**How to screen crystals of space group P-4m2 for a target density**

In this example, the question is which of 12 crystals of space group P-4m2 has a density of 5.1 g/cm³, within 0.1 g/cm³. We calculate the density for one candidate at a time, using MS2 in GPAW. Before starting, here is the mean atomic mass of each candidate, which is already known.

```
candidate  mean atomic mass (u)
GaBP2                        36
GaBSb2                       81
AlSbP2                       53
SiC3                         16
CuAgI2                      106
Si3Sn                        51
SiSnC2                       43
MgHgS2                       72
SiGeSn2                      85
GaBAs2                       58
CdPbS2                       96
ScAlN2                       25
```

Here a trend helps: among crystals of space group P-4m2, a higher mean atomic mass mostly goes with a higher density, according to earlier results. This guides which candidate to try next.

First on the list is Si3Sn, which gives a density of 3.6 g/cm³. Because the result is too low, we choose CdPbS2, whose mean atomic mass of 96 u is higher. Its result is 5.3 g/cm³. Next, we draw a straight line through the last two results. It meets the target near a mean atomic mass of 91 u, so we take SiGeSn2, the closest remaining candidate at 85 u, and get 5.1 g/cm³. That value is close enough to the target of 5.1 g/cm³, and this crystal is the one the search was after. It took three runs.